Out of 12 crystals of space group R-3m that contain nickel, I looked for one with a net spin moment per atom of 1.5 μB, within 0.1 μB. Each candidate was calculated in turn using LDA in SIESTA 5.4.2. Prior to the calculations reported here, each structure was relaxed with PBEsol. Earlier calculations give the density of states near the Fermi level for every candidate, as shown in the following table.

```
candidate  DOS within 0.2 eV of the Fermi level (states/eV per atom)
NiPt                                                             1.6
CoNiRu2                                                          1.3
Fe2CoNi2                                                         1.4
Co2Ni2Cu                                                         1.1
CoNi                                                             1.1
Fe2Ni2Ir                                                         1.2
Fe3Ni                                                            1.1
FeNi                                                             1.0
Ni3Au                                                            1.6
NiPd                                                             1.6
Fe2Ni2Ru                                                         1.2
CoNiW4                                                           1.3
```

Among crystals of space group R-3m that contain nickel, previous results show that the net spin moment per atom is mostly smaller where the density of states near the Fermi level is higher, so the choice was guided by the density of states near the Fermi level.

The calculation for NiPd, the first candidate, gives 0.5 μB. The value is below the target, so the next candidate has a lower density of states near the Fermi level. This is Fe2Ni2Ir (1.2 states/eV per atom), which gives 1.1 μB. As this is too low, a crystal with a lower density of states near the Fermi level was needed, and Co2Ni2Cu, at 1.1 states/eV per atom, gives 0.8 μB. For Co2Ni2Cu the value went the wrong way, which shows that the density of states near the Fermi level does not decide everything. The search carries on from here. Since the result is too low, I moved to FeNi, whose density of states near the Fermi level is lower at 1.0 states/eV per atom, and this gives 1.5 μB. As this falls within the tolerance, this crystal is the one sought, and no further crystals were examined.